At which shear strain between [001] and [110] does the band gap of MgO (rock salt) reach 4.883 eV, within 0.010 eV? Calculations with LDA in the unnamed code answer this. We can run the calculation at 0, +1.8, +3.6 and +5.4 % only.

We begin at 0 % and get 5.035 eV. The first value was too high, and it came from an end setting. Only one direction is open. The next run uses +3.6 % and gives 4.881 eV. This meets the target 4.883 eV. No further runs are needed. To hit 4.883 eV exactly, interpolation suggests a setting of about +3.55 %.